Which of 10 crystals that contain titanium has a density of states near the Fermi level of 0.23 states/eV per atom, within 0.04 states/eV per atom? The density of states near the Fermi level is calculated with revTPSS in VASP, one candidate at a time. The crystal structures were relaxed beforehand with LDA.

Below, each candidate is listed with its known mean atomic mass.

```
candidate    structure  mean atomic mass (u)
ZrTiN2           P-6m2                    42
TiTa              Cmmm                   114
TiRe              Cmmm                   117
TiW               Cmmm                   116
ZrTiGe2           Amm2                    71
TiTaWMo           Cmm2                   127
Ti3Co3Si2Ge        P-6                    50
HfTiTa2Si4        Pmm2                    88
TiNbPb2O6       P4/mmm                    65
TiMo              Cmmm                    72
```

For crystals that contain titanium, earlier results link the mean atomic mass to the density of states near the Fermi level: where the mean atomic mass is higher, the density of states near the Fermi level is mostly higher. The choice of candidates follows this.

The search starts with TiMo, which gives 1.07 states/eV per atom.

This is too high, so a crystal with a lower mean atomic mass is next: ZrTiN2, at 42 u. It gives 0.26 states/eV per atom.

This is the crystal sought. The search took two runs.